Out of 14 films that contain phosphorus, which has an ionisation energy of 5.188 eV, within 0.040 eV? I computed candidates one after another with PBEsol in GPAW. Here are the candidates with their mean nearest-neighbour distance, taken from earlier calculations:

| candidate | crystal structure | film | mean nearest-neighbour distance (Å) |
|---|---|---|---|
| Al5As3P2(100) | Imm2 | 7.9 Å | 2.375 |
| Al2SbP(11-20) | P3m1 | 6.1 Å | 2.418 |
| GaP(11-20) | wurtzite | 7.8 Å | 2.340 |
| BP(110) | zinc blende | 6.4 Å | 1.909 |
| InBAsP(11-20) | P3m1 | 3.7 Å | 2.065 |
| Al2In3As2P3(010) | Cm | 8.2 Å | 2.425 |
| GeSnPCl(11-20) | R3m | 5.9 Å | 2.476 |
| Hg2PBr(11-20) | R3m | 8.6 Å | 2.475 |
| InP(10-10) | wurtzite | 7.2 Å | 2.491 |
| Na3PS4(001) | I-43m | 10.4 Å | 2.345 |
| AlGa2As2P(11-20) | P3m1 | 6.0 Å | 2.404 |
| NaLi5P2(11-20) | P3m1 | 8.6 Å | 2.503 |
| AlIn3As2P2(010) | Cm | 4.1 Å | 2.436 |
| Al4SbAs2P(010) | Cm | 6.1 Å | 2.430 |

The choice uses a trend from earlier results for films that contain phosphorus: where the mean nearest-neighbour distance is larger, the ionisation energy is mostly lower.

AlIn3As2P2(010) goes first and gives an ionisation energy of 5.381 eV. Since the value is too high, the next candidate is NaLi5P2(11-20), whose mean nearest-neighbour distance is larger (2.503 Å). Result: 3.537 eV. Too low. A smaller mean nearest-neighbour distance should help, so the next candidate is Hg2PBr(11-20), with a mean nearest-neighbour distance of 2.475 Å. It gives 5.313 eV. Above the target. A larger mean nearest-neighbour distance is tried with InP(10-10) (2.491 Å), which gives 5.195 eV. That is the one, so no further candidates need to be checked.